**Among crystals that contain zinc: a crystal with a specified longitudinal speed of sound**

This brief searches 15 crystals that contain zinc for a longitudinal speed of sound of 5.272 km/s within 0.100 km/s. Candidates are calculated one by one with SevenNet-l3i5 in SevenNet.

The table gives the known mean atomic mass for every candidate.

| candidate | mean atomic mass (u) |
|---|---|
| Li2ZnSiS4 (Pmn2_1) | 29.45 |
| Mn4ZnCdS8 (F-43m) | 46.72 |
| ZnCd5Se3S3 (P3m1) | 80.04 |
| MgZnSe2 (P6_3mc) | 61.91 |
| ZnAlInO4 (Imma) | 38.74 |
| Zn4CdCuO6 (Cm) | 44.46 |
| ZnGaCu2 (P4/mmm) | 65.55 |
| ZnP4 (P2_1/c) | 37.86 |
| MgZn2SeS2 (P3m1) | 49.69 |
| ZnCdSi2As4 (I-4) | 66.71 |
| K2MgZnF6 (Fm-3m) | 28.19 |
| ZnCu2GeSe4 (I-4) | 72.62 |
| MgZnSi2O6 (R3) | 24.18 |
| MnZnSO (P3m1) | 42.09 |
| ZnO (zinc blende) | 40.69 |

In crystals that contain zinc, as earlier results show, a lower longitudinal speed of sound mostly accompanies a higher mean atomic mass. The search uses this as a guide. Candidate one is ZnCu2GeSe4: 4.027 km/s. Below target. Next is MgZnSe2, whose mean atomic mass is lower, at 61.91 u. It returns 4.183 km/s. Too low, so the search moves to a lower mean atomic mass and takes Mn4ZnCdS8, with 46.72 u. The result is 4.843 km/s. A linear estimate from the last two results places the target near a mean atomic mass of 36.85 u. The closest remaining candidate is ZnP4, at 37.86 u, which gives 5.221 km/s. The result is close enough to the target, and the search among crystals stops here.